The target is a formation energy of −3.0263 eV/atom within 0.0800 eV/atom. Candidates are 9 crystals that contain rubidium, calculated successively with r2SCAN+D3(BJ) in GPAW 26.7.0.

Earlier calculations give the mean nearest-neighbour distance of each candidate:

```json
[
  {"candidate": "CsRbH2", "structure": "R-3m", "mean nearest-neighbour distance (Å)": 3.04},
  {"candidate": "RbMgF3", "structure": "cubic perovskite", "mean nearest-neighbour distance (Å)": 2.19},
  {"candidate": "Rb2SnI4BrCl", "structure": "I4mm", "mean nearest-neighbour distance (Å)": 2.98},
  {"candidate": "Rb2LiInCl6", "structure": "Fm-3m", "mean nearest-neighbour distance (Å)": 2.72},
  {"candidate": "RbKCd2F6", "structure": "Fm-3m", "mean nearest-neighbour distance (Å)": 2.37},
  {"candidate": "Rb2CaH2Cl2", "structure": "P4/mmm", "mean nearest-neighbour distance (Å)": 2.67},
  {"candidate": "RbBe2BO3F2", "structure": "R32", "mean nearest-neighbour distance (Å)": 1.60},
  {"candidate": "RbGeI3", "structure": "cubic perovskite", "mean nearest-neighbour distance (Å)": 3.19},
  {"candidate": "CsRbLiInCl6", "structure": "F-43m", "mean nearest-neighbour distance (Å)": 2.74}
]
```

The choice is guided by earlier results for crystals that contain rubidium: those with a larger mean nearest-neighbour distance mostly have a higher formation energy. First, CsRbH2 is calculated: −0.2899 eV/atom. Since the value lies above the target, we turn to RbBe2BO3F2, whose mean nearest-neighbour distance is smaller at 1.60 Å. It gives −3.0220 eV/atom. This crystal is the one sought, and the search ends.